Among 9 sheets that contain iodine, the workflow searches for one with a band gap of 2.25 eV within 0.10 eV. The band gap is obtained from PBEsol calculations in VASP, one candidate at a time. Earlier calculations provide the mean nearest-neighbour distance for every candidate, as shown in the following table.

| candidate | mean nearest-neighbour distance (Å) |
|---|---|
| ScTeI | 2.87 |
| Pb3ICl5 | 2.92 |
| SnPbI2Br2 | 3.05 |
| CuI2 | 2.72 |
| Co2AsI | 2.32 |
| NaInI4 | 2.94 |
| KI | 3.46 |
| Ni2AsI | 2.40 |
| TaSeSI2 | 2.53 |

Among sheets that contain iodine, a larger mean nearest-neighbour distance has mostly gone with a larger band gap in earlier results. This trend guides the choice of candidates.

For the first candidate, NaInI4, the calculation gives 1.48 eV. To bring the value up, the next candidate should have a larger mean nearest-neighbour distance. The choice is SnPbI2Br2, at 3.05 Å, which gives 1.93 eV. The last result falls short of the target, so KI is calculated next, with a larger mean nearest-neighbour distance of 3.46 Å. It gives 4.11 eV. With the results at hand and the rule that steered the search, a suitable crystal would have a mean nearest-neighbour distance somewhere between 3.05 Å and 3.46 Å. Among the candidates not yet tried, none lies in that range, and the search is closed after three runs. For reference, the closest value found was 1.93 eV, obtained for SnPbI2Br2.